Which of 10 crystals that contain carbon has a density of 12.1 g/cm³, within 0.4 g/cm³? We calculate the density one candidate at a time with r2SCAN in VASP 6.6.1. We start from the mean atomic mass, already known for all candidates:

| candidate | mean atomic mass (u) |
|---|---|
| Si4Ge3Sn2C (Cm) | 58.0 |
| WCO (C2/m) | 70.6 |
| Ti2GeC (P6_3/mmc) | 45.1 |
| GeP2H5CI3 (Amm2) | 44.4 |
| Na2ScPCO7 (P2_1/m) | 20.5 |
| Ta6NbC7 (R-3m) | 90.2 |
| Ge3C2 (Imm2) | 48.4 |
| ZrHfTa2NbC5 (Imm2) | 78.5 |
| Zr2Nb2CN3 (P4mm) | 52.8 |
| TiRuCN (P6_3mc) | 43.7 |

For crystals that contain carbon, earlier results link a higher mean atomic mass to a higher density in most cases, and we pick candidates accordingly.

First comes TiRuCN, with a result of 6.8 g/cm³. Since the value is too low, we try WCO, which has a higher mean atomic mass (70.6 u). It gives 12.4 g/cm³. That makes this crystal the one we want, and we stop here.